## Setting the density of ZnS (zinc blende) through the biaxial strain in the (001) plane

The aim is to find the biaxial strain in the (001) plane at which ZnS (zinc blende) has a density of 4.026 g/cm³, to within 0.007 g/cm³. Calculations use Stillinger-Weber in LAMMPS 22 Jul 2025. Calculations can be done at -2.4, -1.2, 0, +1.2 and +2.4 % only.

A first calculation at 0 % yields 4.097 g/cm³. So far the value is too high. We know that stretching a crystal usually lowers its density. The search therefore moves to +1.2 % and obtains 4.060 g/cm³. A straight line through the last two runs reaches the target at about +2.3 %. The nearest available setting is +2.4 %. It gives 4.024 g/cm³. That is close enough to 4.026 g/cm³. No further runs are needed.